Among 12 crystals that contain sulfur, we look for one whose effective hole mass comes to 0.58 mₑ, allowing 0.03 mₑ either way. We calculate the effective hole mass with r2SCAN+D3(BJ) in VASP 6.6.1, one crystal at a time. Before these calculations, the crystal structures had been relaxed with PBE+D3(BJ). For each candidate, the band gap is already known from earlier calculations. The table that follows lists them.

```json
[
  {"candidate": "Sb4Se5S (Pmn2_1)", "band gap (eV)": 1.02},
  {"candidate": "GaInS2 (R3m)", "band gap (eV)": 1.37},
  {"candidate": "Sb8SeS11 (Pm)", "band gap (eV)": 1.29},
  {"candidate": "In2SeS (P-1)", "band gap (eV)": 1.06},
  {"candidate": "GaInS2 (P-6m2)", "band gap (eV)": 1.47},
  {"candidate": "HgS (P3_221)", "band gap (eV)": 1.48},
  {"candidate": "AlGaIn4Se3S3 (Cm)", "band gap (eV)": 1.71},
  {"candidate": "GaInSeS (P6_3mc)", "band gap (eV)": 1.00},
  {"candidate": "Bi2Sb2Se3S3 (Pm)", "band gap (eV)": 0.39},
  {"candidate": "Al4Te2SeS (P31m)", "band gap (eV)": 1.15},
  {"candidate": "Sb2S3 (Pnma)", "band gap (eV)": 1.34},
  {"candidate": "CuH4C5SN3 (P2_1)", "band gap (eV)": 1.47}
]
```

Let us use what is already known about crystals that contain sulfur. For these crystals, earlier results show that a larger band gap mostly comes with a larger effective hole mass, and this helps us decide which candidate to try. To begin, we calculate Al4Te2SeS and obtain an effective hole mass of 0.35 mₑ. Since the value is too low, a crystal with a larger band gap is chosen next. This is Sb2S3, with 1.34 eV, and it gives 0.58 mₑ. Because this result is within the tolerance, this crystal is the one we were looking for.